# Which of the films that contain manganese has the wanted net spin moment per atom?

Which of 12 films that contain manganese has a net spin moment per atom of 0.99 μB, within 0.07 μB? The net spin moment per atom is calculated with r2SCAN in VASP, one candidate at a time. Structures were not relaxed with the method used here but earlier, with PBEsol.

For each candidate, the density of states near the Fermi level was obtained in earlier calculations. The values are collected here.

```
candidate,crystal structure,film,DOS within 0.2 eV of the Fermi level (states/eV per atom)
CaMn2Ge2(100),I4/mmm,7.9 Å,0.60
MnNi2Sb(110),Heusler,8.4 Å,0.56
Mn2Fe5Co3(110),–,"10 Å, Mn at the surface",0.65
Mn3Sn(0001),P6_3/mmc,8.5 Å,0.87
LaMn2Si2(101),I4/mmm,3.7 Å,0.80
MnFe(110),CsCl type,3.9 Å,0.88
Mn2AlW(110),Heusler,4.1 Å,0.69
Mn3Ge(0001),P6_3/mmc,4.1 Å,0.95
SrMn2P2(11-20),P-3m1,5.7 Å,0.49
MnFe2Ni3(110),Pmmm,4.0 Å,0.71
LiMnAs(100),P4/nmm,9.6 Å,0.55
MnSn2(101),I4/mcm,10.3 Å,0.58
```

For films that contain manganese, the density of states near the Fermi level and the net spin moment per atom mostly rise together in earlier results, with a higher density of states near the Fermi level going with a larger net spin moment per atom. The choice below follows this.

The first candidate is CaMn2Ge2(100), with a net spin moment per atom of 1.30 μB. Too high. A lower density of states near the Fermi level is needed, so MnNi2Sb(110) (0.56 states/eV per atom) is next, giving 1.13 μB. A straight line through the last two results puts the target at a density of states near the Fermi level of about 0.53 states/eV per atom. Among the candidates left, LiMnAs(100) comes nearest (0.55 states/eV per atom), and it gives 1.06 μB. At 1.06 μB, LiMnAs(100) meets the target, and the search ends after three runs.